## Which of the crystals that contain tin has the wanted effective electron mass

Calculations in GPAW with PBE+D3(BJ) give the effective electron mass of one candidate at a time. The search covers 11 crystals that contain tin. The target is 0.452 mₑ, within 0.020 mₑ. The structures were relaxed beforehand with PBEsol, a different method.

The band gap of every candidate is known from earlier calculations. Here they are.

```
candidate,structure,band gap (eV)
Si3SnO8,R3m,3.23
Al2GeSnO6,R3,1.36
SiGeSn2N4,Pmc2_1,0.62
GeSnSe4,I-4,1.23
Mg2SnH2O5,Imm2,2.44
Si6GeSnO16,C2/m,3.24
MgZnGeSnO6,R3,2.44
SiGeSn2O8,I-4,1.49
MgZnSn2O6,R3,2.04
Ge3Sn3N8,R-3m,0.92
SiGe2SnO8,Immm,1.78
```

The choice is guided by earlier results. In crystals that contain tin, a larger band gap mostly comes with a larger effective electron mass.

1. First up: GeSnSe4, with an effective electron mass of 0.203 mₑ.
2. Below target, so the search turns to a larger band gap. Mg2SnH2O5 has 2.44 eV and gives 0.465 mₑ.

Close enough. This is the crystal with a result near 0.452 mₑ, and no more candidates are needed.